### Finding a crystal of the right minimum direct gap among crystals that contain zinc

Among 14 crystals that contain zinc, we look for one whose minimum direct gap is 1.418 eV, allowing 0.060 eV. Each candidate's minimum direct gap is calculated in turn using r2SCAN in GPAW 26.7.0. Earlier calculations provide the volume per atom for each of the candidates, which we collect in the table below.

| candidate | volume per atom (Å³) |
|---|---|
| Zn4TeS3 (Cm) | 21.498 |
| ZnCu2SiTe4 (I-42m) | 26.500 |
| Zn4Se3S (P3m1) | 21.810 |
| ZnHgTeSe (P3m1) | 28.892 |
| ZnAl2S4 (spinel) | 17.945 |
| KZnCO3F (P-6m2) | 12.332 |
| ZnCd2HgSe4 (P3m1) | 27.424 |
| Zn2CdTe3 (P3m1) | 30.456 |
| ZnPbSe2 (P6_3mc) | 29.783 |
| ZnCd2Se3 (P3m1) | 26.636 |
| ZnRh2O4 (spinel) | 11.164 |
| ZnCd3Se2S2 (P3m1) | 25.460 |
| Zn3Te2Se (I-4m2) | 26.352 |
| Mg2ZnCdSe4 (Cm) | 25.889 |

For crystals that contain zinc, earlier results indicate that the volume per atom and the minimum direct gap mostly move in opposite directions, with a larger volume per atom going with a smaller minimum direct gap. We let this guide the search.

We start with ZnPbSe2 and obtain a minimum direct gap of 1.624 eV.

Since the result is above the target, we turn to a crystal with a larger volume per atom, namely Zn2CdTe3 (30.456 Å³). It gives 1.377 eV.

The search is thus finished after two runs, since this crystal is the one we set out to find.